At which strain along the line at right angles to a shortest lattice vector under uniaxial stress does the band gap of Mo2Se3S (single layer) come to 2.05 eV? The tolerance is 0.01 eV. To answer this, I ran HSEsol calculations in VASP. Before these calculations, all structures were relaxed with PBEsol. The set of possible settings is -1, 0, +1 and +2 %, and no others can be run.

The first run, at 0 %, gives 2.14 eV. This is too high. One result is not enough to tell which way to change the setting. I therefore tried +1 %, which gives 2.09 eV.

Following a straight line through the last two points, the target lies near +1.8 %. The next run is therefore at +2 %. It gives 2.04 eV. This is within the tolerance. The search is complete.